### Finding the biaxial strain in its plane at which MoSe2 (single layer) reaches a target band gap

I looked for the biaxial strain in its plane that brings the band gap of MoSe2 (single layer) to 1.415 eV, within 0.010 eV, using PBEsol in FLEUR and trying one setting after another. Before these calculations, the structures were relaxed with PBE. I should add that I can only run the calculations at -1, -0.5, 0, +0.5 and +1 % and at nothing in between.

The first setting was 0 %, with a result of 1.460 eV. It was too high, and without a second point I had no idea which way to go, so I ran -0.5 % as well, giving 1.510 eV. The last two runs, joined by a straight line, point to about +0.45 %. I ran the nearest setting available, +0.5 %, which came out at 1.411 eV. Since this lies within the tolerance, the search was complete after three runs.